## Finding the biaxial strain in the (110) plane that gives FeCo2Pd (P4mm) a chosen volume per atom

We want to find the biaxial strain in the (110) plane at which FeCo2Pd (P4mm) has a volume per atom of 12.508 Å³, with a tolerance of 0.020 Å³. To do this, we run PBE calculations in VASP 6.6.1 at several settings. The available settings are 0, +1.2, +2.4 and +3.6 %. Any answer therefore has to be one of these values.

To start, we try +2.4 %, which gives 12.566 Å³.

The result so far is too high. Since stretching a crystal usually gives it more volume, the next setting should lie on the side that corrects this, so we ran 0 %, which gave 12.362 Å³.

Drawing a straight line through the last two results, we expect the target near +1.7 %. We take the closest setting we can, +1.2 %, and get 12.469 Å³.

The search ends without a setting that meets the target. The target of 12.508 Å³ lies between the results for +1.2 % and +2.4 %, which are neighbouring settings, but neither result is within the tolerance. The closer of the two is +1.2 %, with 12.469 Å³. A straight line between the two results reaches the target at about +1.7 %.